We have 13 crystals that contain nitrogen. We want one with a band gap of 0.5 eV, give or take 0.1 eV. Each candidate is calculated separately with rVV10 in Quantum ESPRESSO 7.5. The crystal structures were relaxed before these calculations. This was done with another method, r2SCAN. The table below lists the mean atomic mass of every candidate. These values are already known.

\begin{tabular}{lrr}
\hline
candidate & structure & mean atomic mass (u) \\
\hline
HfVCN & R3m & 64 \\
ZrWN2 & P-6 & 76 \\
Zn2GeSnN4 & Pc & 47 \\
Al3Ga2AsN4 & Imm2 & 35 \\
YAl5N6 & P2/m & 26 \\
YGaIn2N4 & Pm & 56 \\
ScInN2 & P4/nmm & 47 \\
Zr2Ti2CN3 & R3m & 42 \\
Zn4SiGeSn2N8 & P1 & 44 \\
RbN3 & R-3m & 32 \\
KN3 & R-3m & 20 \\
ZnGaNO & Pmc2\_1 & 41 \\
Ti2TaNbV2N6 & C2 & 46 \\
\hline
\end{tabular}

For crystals that contain nitrogen, a higher mean atomic mass mostly goes with a smaller band gap. Earlier results show this. It helps us pick the next candidate.

Let us begin with YAl5N6. Its band gap is 2.0 eV.

The value lies above the target. The next candidate should have a higher mean atomic mass. Zn4SiGeSn2N8 has 44 u, and it gives 1.2 eV.

This result is too high. So we pick a crystal with a higher mean atomic mass. We choose YGaIn2N4, whose mean atomic mass is 56 u. It gives 0.6 eV.

So this crystal matches the target of 0.5 eV. We can stop the search now.